# Locating a target lattice parameter a for W2MoN3 (I4/mmm) by varying the pressure

For W2MoN3 (I4/mmm), the aim is a lattice parameter a of 2.9338 Å, within 0.0010 Å, and the quantity to be varied is the pressure. The calculations were carried out at the CHGNet 0.3.0 level in the chgnet package. Calculations are, however, available only at 0, 2, 4 and 6 GPa, so the answer must be drawn from these settings alone.

At 0 GPa, the calculation yields 2.9421 Å. It is known that pressure usually shortens the lattice parameters. As the result obtained so far is too high, the search moves accordingly to 2 GPa, where the value is 2.9376 Å. Drawing a straight line through the two most recent results, one expects the target at roughly 3.7 GPa. At 4 GPa, the nearest available setting, the value is 2.9306 Å. Thus no available setting reproduces the target of 2.9338 Å to within the tolerance. It lies between the values obtained for the adjacent settings 2 GPa and 4 GPa. The closer is 4 GPa, with 2.9306 Å, and interpolating in a straight line between the two gives about 3.1 GPa.